Adjustment of strain along [0001] under uniaxial stress to meet a uniaxial stress specification for TaAl10Cu (R-3)

Target: a uniaxial stress of 2.185 GPa for TaAl10Cu (R-3), within 0.300 GPa. The setting varied is strain along [0001] under uniaxial stress, and the uniaxial stress is calculated with PBEsol using VASP. Runs are available only at -2, -1, +1 and +2 %.

At -1 %, the starting point, the result is -1.605 GPa. At this stage the value is too low. Given that more stretching needs more tensile stress, +2 % is the setting to try. It returns 2.256 GPa. That is within tolerance of the target, so the search stops here. An exact value of 2.185 GPa would correspond to roughly +1.94 %, interpolated between runs.